# The density of crystals that contain silicon: looking for a match

Among 11 crystals that contain silicon, the search is for a crystal with a density of 9.2 g/cm³, allowing 0.3 g/cm³. Each candidate's density is computed in turn with PBEsol in the unnamed plane-wave code. For each candidate, the mean atomic mass is available in advance, as shown here.

```
candidate           mean atomic mass (u)
Mn4SiGe3 (R3)                      58.22
CuSiSN (P6_3mc)                    34.42
TiSi (Cmmm)                        37.98
NbRu3Si2 (P4/mmm)                  75.38
YSi2 (I4/mmm)                      48.36
Zr3TiSi4Ge4 (C222)                 60.37
TaSi3C4 (Cm)                       39.16
Ta2W3Si8Ge2 (Fmm2)                 85.56
CaSiF6 (Fm-3m)                     22.77
Zn2Si2AsP3 (C2)                    44.35
NbNiSi2Ge2 (C2)                    58.84
```

In crystals that contain silicon, as earlier calculations show, a higher mean atomic mass mostly coincides with a higher density. The search takes this tendency as its guide. For TiSi, the first crystal examined, the result is 4.5 g/cm³. With the value below the target, NbRu3Si2 is chosen for its higher mean atomic mass of 75.38 u. Its result is 9.4 g/cm³. This crystal fulfils the requirement, and no further candidates need to be examined.